## Crystals of two elements: locating a crystal with a chosen effective hole mass

This search covers 10 crystals of two elements. We seek an effective hole mass of 0.60 mₑ within 0.03 mₑ. Each candidate is calculated in turn with LDA in GPAW. Structural relaxation was done separately, with rev-vdW-DF2. Known values of minimum direct gap from earlier calculations:

| candidate | structure | minimum direct gap (eV) |
|---|---|---|
| BN | Fmm2 | 4.37 |
| GeF2 | P2_12_12_1 | 4.24 |
| SnCl2 | Pnma | 3.16 |
| Sn2S3 | Pnma | 0.49 |
| P2S3 | Pnma | 0.77 |
| MoS2 | P6_3/mmc | 1.66 |
| SnI2 | Pnma | 1.82 |
| WSe2 | P6_3/mmc | 1.50 |
| ZrS2 | CdI2 type | 1.29 |
| Ge3Cl8 | P2_1/c | 1.48 |

Among crystals of two elements, those with a larger minimum direct gap mostly have a larger effective hole mass, according to earlier results. The search uses this trend. A first calculation, for BN, gives 0.91 mₑ. This is too high, so a crystal with a smaller minimum direct gap is next: GeF2, with 4.24 eV. It gives 2.37 mₑ. The result for GeF2 moved away from the target, against the rule of thumb. So minimum direct gap is not all that counts. The search goes on. Since the value is too high, we try P2S3. Its minimum direct gap of 0.77 eV is smaller. The result is 0.61 mₑ. The result is close enough to 0.60 mₑ, so this is the crystal looked for.